# Setting the longitudinal speed of sound of Ca3SbN (Pm-3m) through the share of Ca replaced by Sr

Runs with PBEsol in Quantum ESPRESSO are to find the share of Ca replaced by Sr at which the longitudinal speed of sound of Ca3SbN (Pm-3m) is 5.89 km/s, within 0.06 km/s. The settings are limited to 0, 33.3, 66.7 and 100 %.

Start at 66.7 %, giving 4.95 km/s. Too low, and the direction is not yet known, so a second run at 0 %: 5.90 km/s. The target of 5.89 km/s is met within tolerance, so the search stops here. For exactly 5.89 km/s, interpolation between runs gives about 0.7 %.